The question here is which biaxial strain in the (0001) plane brings the strain normal to the plane of Be (hcp) to 0.088 %, with a tolerance of 0.010 %. The runs were done with optB86b-vdW in VASP. Keep in mind that runs can be done only at -1.6, -0.8, +0.8 and +1.6 %.

Our first run is at +0.8 %. It yields -0.058 %. Because a crystal that is stretched in a plane usually gets thinner across it, a value that is too low calls for -0.8 % next. This run gives 0.045 %. A straight line through the two latest results hits the target at about -1.47 %. The closest setting is -1.6 %, with a result of 0.093 %. That is within the tolerance, which ends the search after three runs.